Runs with PBEsol in GPAW determine at which thickness of a film with (11-20) faces the band gap of ZnSiO3 (R3m) equals 2.751 eV, within 0.004 eV. Our setup supports runs at 6.3, 7.8, 9.4 and 11 Å only.

At 6.3 Å, the first calculation yields 2.762 eV.

An extreme setting gives the first value, and that value is too high. The search therefore continues on the one remaining side with 9.4 Å, which returns 2.640 eV.

With the target bracketed by 6.3 Å and 9.4 Å, the next setting is 7.8 Å, which gives 2.752 eV.

The result matches the target of 2.751 eV within the tolerance, and the search stops after three runs.